Worked exercise: from a list of 9 crystals of space group I4/mmm, identify one with a density of 6.4 g/cm³, give or take 0.2 g/cm³. The calculations use revTPSS in VASP and are done one by one.

We start from the following table, which gives the known mean atomic mass of each candidate.

| candidate | mean atomic mass (u) |
|---|---|
| Na4AsI | 49.0 |
| SnPb4Se5 | 134.2 |
| SnPb4S5 | 110.8 |
| SnPb4Te5 | 158.6 |
| V3Pd2 | 73.1 |
| Mg3Zn2O5 | 28.4 |
| Zr2Au | 126.5 |
| HfAl3 | 64.9 |
| Ta3Pd2 | 151.1 |

Earlier results for crystals of space group I4/mmm show that those with a higher mean atomic mass mostly have a higher density. We use this to guide the choice.

We begin with Zr2Au, and its density is found to be 10.1 g/cm³.

Too high, so a lower mean atomic mass is wanted. We take V3Pd2 (73.1 u), which yields 8.9 g/cm³.

The result is above the target. The next candidate should have a lower mean atomic mass, and Na4AsI, at 49.0 u, gives 2.5 g/cm³.

From a linear estimate, a mean atomic mass of about 63.7 u should hit the target. Of the remaining crystals, HfAl3 is closest at 64.9 u, and its result is 6.4 g/cm³.

This is the crystal that meets the target of 6.4 g/cm³, and we stop after four runs.